For ZrO2 (Pca2_1), I searched for the biaxial strain in the (001) plane that brings the volume per atom to 11.191 Å³ ± 0.030 Å³. All runs used PET-MAD-S 1.6 in UPET. Only the settings -2, -1, 0, +1 and +2 % are open to me for calculations.

At 0 %, the first result was 11.367 Å³. At this point the result is too high. I know that stretching a crystal usually gives it more volume, so the next setting to try is −1 %. It gave 11.212 Å³. The result lies within the tolerance of the target, so no further runs are needed.